At what thickness of a film with (11-20) faces does the minimum direct gap of AlH3 (R-3c) reach 2.299 eV, within 0.050 eV? Calculations with PBE in VASP are used to answer this. Only the settings 4.5, 6.7, 9 and 11.2 Å may be used for the runs.

A first run at 11.2 Å gives 2.116 eV. The search began at the end of the range. That first value was too low. So the remaining settings all lie on one side. Next comes 6.7 Å, which gives 2.581 eV. With the target between the values for 6.7 Å and 11.2 Å, the next calculation is made at 9 Å, yielding 2.310 eV. This falls within the tolerance of the target, so the search ends.